Among 10 crystals that contain zinc, one with an effective hole mass of 0.72 mₑ is sought, within 0.04 mₑ. The effective hole mass comes from r2SCAN runs in VASP 6.6.1, one candidate after the other. The structures used here are PBEsol relaxations.

Known values of the minimum direct gap, from earlier calculations:

| candidate | structure | minimum direct gap (eV) |
|---|---|---|
| ZnCO3 | R-3c | 5.3 |
| Zn2HgSe2S | I-4m2 | 0.9 |
| Mg2ZnCdS4 | Cm | 2.7 |
| ZnAl2S4 | spinel | 2.9 |
| ZnCd3Te4 | Cm | 1.4 |
| ZnSe | P6_3mc | 2.0 |
| MgTi2ZnO6 | Cm | 4.0 |
| MgZnSe2 | Cm | 2.5 |
| La2ZrZnO6 | R-3 | 4.3 |
| Zn3Pb2SeS4 | R3m | 1.5 |

Earlier results for crystals that contain zinc suggest that a larger minimum direct gap usually comes with a larger effective hole mass. The search uses this.

The first candidate is ZnSe, with an effective hole mass of 0.31 mₑ. That is too low, so the next candidate has a larger minimum direct gap: ZnAl2S4, at 2.9 eV. It gives 0.61 mₑ. Too low. Next comes MgTi2ZnO6, with a larger minimum direct gap of 4.0 eV. Result: 1.39 mₑ. The search stops here. Judging by the results and the rule that guided the search, a crystal with 0.72 mₑ should have a minimum direct gap from 2.9 eV to 4.0 eV. No candidate still untried has a minimum direct gap in that window. The closest was ZnAl2S4, with 0.61 mₑ.